The task is to find, among 11 films that contain iodine, a crystal whose band gap is 4.037 eV, to within 0.100 eV. Each candidate is calculated in turn with PBEsol in GPAW 26.7.0. The following table shows the mean nearest-neighbour distance of the candidates, as found in earlier calculations.

| candidate | crystal structure | film | mean nearest-neighbour distance (Å) |
|---|---|---|---|
| MgZnPI(11-20) | P3m1 | 6.4 Å | 2.4018 |
| In2IBr(010) | Amm2 | 11.6 Å | 3.0197 |
| YTi2S4I(101) | P4/mmm | 4.1 Å | 2.3958 |
| Co2AsI(11-20) | P-6m2 | 9.0 Å | 2.3712 |
| Li3ICl2(100) | I4/mmm | 3.9 Å | 2.4458 |
| CsPbI3(010) | Pnma | 4.8 Å | 3.1315 |
| KI(001) | rock salt | 17.5 Å | 3.4797 |
| CuTe2I(100) | P2_1/c | 7.9 Å | 2.5252 |
| CsI3(010) | Pnma | 13.6 Å | 3.1320 |
| Cs2WI2Cl4(110) | – | 7 Å, I at the surface | 2.6916 |
| CsICl2(10-10) | R-3m | 5.4 Å | 2.7768 |

Earlier results for films that contain iodine show that those with a larger mean nearest-neighbour distance mostly have a larger band gap, and this guides the choice of candidates.

First we calculate YTi2S4I(101) and obtain 0.000 eV.

As the value falls short of the target, a crystal with a larger mean nearest-neighbour distance is chosen next. This is KI(001), at 3.4797 Å, and the result is 3.967 eV.

This matches the target within the tolerance, so this crystal is the one we were looking for.